Which of 10 crystals of space group R3m has a volume per atom of 36.28 Å³, to within 0.90 Å³? We calculate the volume per atom for one candidate at a time, using SevenNet-l3i5 in SevenNet 0.13.0.

Each candidate is listed below together with its mean atomic mass, which is known beforehand.

```
candidate  mean atomic mass (u)
ZrSnS3                     61.2
MgHgTe2                   120.0
ZnSiAsP                    49.8
VMo2Si2N5                  36.9
AlBN2                      16.5
AlCuO2                     30.6
ZrSnO3                     51.6
FeAsO3                     35.8
ZrTiW3C5                   75.1
ZrSnSe3                    89.4
```

Earlier results give a useful hint here. For crystals of space group R3m, a higher mean atomic mass mostly goes together with a larger volume per atom, so we can use the mean atomic mass of each candidate to guide the choice.

First we calculate FeAsO3 and obtain a volume per atom of 13.50 Å³. The value lies below the target, so the next candidate should have a higher mean atomic mass. We take MgHgTe2, with 120.0 u, and obtain 36.02 Å³. We have therefore found the crystal we were looking for, after two runs in total.